# Search over pressure for a prescribed change in volume per atom in TiSnSeO2 (Pmm2)

Calculations with PBEsol in GPAW were used to find the pressure that brings the change in volume per atom of TiSnSeO2 (Pmm2) to -17.87 % within 0.50 %. Within this data set, the setting takes the values 5, 10, 15 and 20 GPa only.

A first run was made at 10 GPa. It gives -14.82 %.

As the value is above the target and its dependence on the setting is not yet known, a further run was made at 5 GPa, yielding -10.55 %.

A straight line through the last two runs reaches the target at about 13.6 GPa. The nearest available setting is 15 GPa, which gives -17.70 %.

15 GPa yields -17.70 % and thus satisfies the target of -17.87 %. The search comprised three runs.